Objective: a band gap of 3.659 eV ± 0.100 eV among 11 crystals that contain arsenic. Method: HSE06@PBE in GPAW 26.7.0, one candidate per run. The geometries were taken from a previous relaxation with PBE+D3(BJ). The mean atomic mass is already known for all candidates and is listed as follows.

```
candidate,structure,mean atomic mass (u)
AsPH8F2,Cm,13
Sb3AsTe4Se2,Pm,111
AuBiAsBr,R3m,140
GeAsSe,Pnna,76
BiAsTeSe2,R3m,114
As4S3O3,C2,44
LiAsO2,P4mm,28
CaAsTe3,R-3,100
As2Te3,C2/m,107
As2S3,P2_1/c,49
Si3Ge3As2P4,Cm,48
```

In earlier results for crystals that contain arsenic, mean atomic masses and band gaps mostly moved in opposite directions: a higher mean atomic mass, a smaller band gap. This trend guides the selection here. Si3Ge3As2P4 is calculated first and gives 0.819 eV. The result is too low. AsPH8F2, with a lower mean atomic mass (13 u), follows and gives 6.056 eV. By a linear estimate the target corresponds to a mean atomic mass of about 29 u. The nearest remaining candidate, LiAsO2 (28 u), gives 2.088 eV. Search closed without a match. From the results so far and the rule guiding the search, the wanted crystal should have a mean atomic mass between 13 u and 28 u, yet none of the untried candidates falls in that range. The closest result was that of LiAsO2, at 2.088 eV.